**Birefringence of BN (zinc blende) as a function of strain along [001] under uniaxial stress**

At which strain along [001] under uniaxial stress does the birefringence of BN (zinc blende) reach 0.0248, within 0.0020? Calculations with PBEsol in the unnamed code answer this. Runs are available only at -1, 0, +1 and +2 %.

The first run, at 0 %, gives 0.0000. Since the value is too low and its trend unknown, the next run goes to +1 % and gives 0.0130. By a straight line through the two latest values, the target lies at about +1.9 %. At +2 %, the nearest setting, the result is 0.0259. This meets the target of 0.0248 within the tolerance, and the search stops after three runs.

The following table gives every run described above, in order of execution.

```
strain (%)  birefringence, extraordinary less ordinary index
0                                                     0.0000
1                                                     0.0130
2                                                     0.0259
```